The task is to find a crystal with a substitution energy of 0.945 eV among 12 phosphorus-doped crystals. A result within 0.100 eV counts. We run SevenNet-0+D3(BJ) in SevenNet 0.13.0, one candidate at a time.

We already know the change in volume per atom of every candidate from earlier calculations. Here they are.

| candidate | crystal structure | defect | change in volume (%) |
|---|---|---|---|
| Sb4Te5Se | R3m | P-doped, cell of 40 atoms | -0.79 |
| WMoSe4 | P-6m2 | P-doped, −1.6% biaxial strain in the (0001) plane, cell of 24 atoms | -0.15 |
| Al2Ga3InN6 | Cm | P-doped, cell of 24 atoms | 5.33 |
| SiSn | wurtzite | P-doped, cell of 36 atoms | 0.13 |
| MoSnS4 | P-6m2 | P-doped, cell of 24 atoms | -0.07 |
| Sb4Te3Se3 | P-1 | P-doped, cell of 30 atoms | -1.96 |
| ZrSe2 | CdI2 type | P-doped, +0.75% biaxial strain in the (0001) plane, cell of 27 atoms | -0.26 |
| W4Se5S3 | Cm | P-doped, cell of 24 atoms | 0.36 |
| BiSb3Te4S2 | R3m | P-doped, cell of 30 atoms | -0.42 |
| Sb2TeSe2 | R3m | P-doped, cell of 35 atoms | -1.05 |
| Ga2TeSe | P-6m2 | P-doped, cell of 32 atoms | -1.67 |
| GaAlN2 | P3m1 | P-doped, cell of 36 atoms | 4.10 |

For phosphorus-doped crystals, past results show a trend. When the change in volume per atom is larger, the substitution energy is mostly higher as well. We let this guide the search. Candidate one is P-doped ZrSe2, with a result of 1.408 eV. Since the value exceeds the target, the next candidate should have a smaller change in volume per atom. This is P-doped Sb2TeSe2, at -1.05 %, which yields 0.822 eV. A linear estimate gives a change in volume per atom of about -0.88 %. We choose P-doped Sb4Te5Se, whose change in volume per atom of -0.79 % is the closest remaining. The calculation gives 0.856 eV. That is our crystal. In total we made three runs.